Which of 10 crystals that contain ruthenium has a maximum zone-centre phonon frequency without LO shift of 214 cm⁻¹, within 10 cm⁻¹? The maximum zone-centre phonon frequency without LO shift is calculated for one candidate at a time, with optB88-vdW in CP2K 2026.2. Known mean nearest-neighbour distances from earlier calculations, listed by candidate:

```
candidate   structure  mean nearest-neighbour distance (Å)
NbRu3      Cu3Au type                                 2.77
GaRu        CsCl type                                 2.63
NbRu        CsCl type                                 2.75
SrRuN2         P4/nmm                                 2.11
TiAlIrRu         P4mm                                 2.62
RuSi        CsCl type                                 2.56
IrRuSiGe         P4mm                                 2.58
TiRu        CsCl type                                 2.66
AlRu        CsCl type                                 2.60
TaRu        CsCl type                                 2.74
```

The search relies on earlier results for crystals that contain ruthenium. In these, the maximum zone-centre phonon frequency without LO shift is mostly lower where the mean nearest-neighbour distance is larger.

The search starts with TaRu, which gives 128 cm⁻¹. The value is too low, so the search moves to a smaller mean nearest-neighbour distance. TiRu has 2.66 Å, and its result is 213 cm⁻¹. This is the crystal the search was for. The search ends.